The question is at what biaxial strain in the (0001) plane the mean nearest-neighbour distance of TiAs (P6_3/mmc) equals 2.5735 Å, give or take 0.0020 Å. Each run is a PBE calculation in GPAW. Only a fixed set of settings can be run here: -2, -1, 0, +1 and +2 %.

The first run, at 0 %, gives 2.5679 Å.
We are too low at the moment. Since stretching a crystal usually moves its atoms apart, +2 % is the sensible next step. It comes out at 2.5871 Å.
Going by a straight line through the last two results, the target should be near +0.6 %. At +1 %, the nearest setting, we get 2.5772 Å.
This search comes up empty. The results for 0 % and +1 %, which are next to each other, bracket 2.5735 Å, but neither is within the tolerance. +1 % gets closest, at 2.5772 Å. A straight line between them crosses the target at roughly +0.6 %.